At which pressure does the lattice parameter c of Ba2VBiN4 (P4mm) reach 8.54 Å, within 0.03 Å? We answer this with r2SCAN calculations in VASP. Runs are only possible at the settings 0, 4, 8 and 16 GPa.

The search begins at 0 GPa, with a result of 8.74 Å. Pressure usually shortens the lattice parameters. With the value so far too high, the search continues at 8 GPa, which yields 8.34 Å.

A linear estimate from the last two points puts the target near 4.0 GPa. We run at 4 GPa, the closest setting, and get 8.54 Å. With this result inside the tolerance, the search is complete.

For reference, the runs described above are listed here in order of execution.

```
pressure (GPa)  c (Å)
0                8.74
8                8.34
4                8.54
```